# Search over biaxial strain in the (001) plane for a prescribed mean nearest-neighbour distance in MgCd3Se2S2 (Cm)

Target: a mean nearest-neighbour distance of 2.5153 Å (tolerance 0.0008 Å) for MgCd3Se2S2 (Cm), adjusted through the biaxial strain in the (001) plane. Method: SevenNet-l3i5+D3(BJ), SevenNet. The computed settings are restricted to -3, -2, -1 and 0 %.

The first run, at 0 %, gives 2.5318 Å. The value obtained so far is too high, and stretching a crystal usually moves its atoms apart. The search therefore moved to -1 %, where the result is 2.5260 Å. A straight line through the last two runs reaches the target at about -2.8 %. The nearest available setting is -3 %, which gives 2.5149 Å. This is within the tolerance, and the search ends after three runs.

The following table lists all runs in chronological order.

```
strain (%)  mean nearest-neighbour distance (Å)
0                                        2.5318
-1                                       2.5260
-3                                       2.5149
```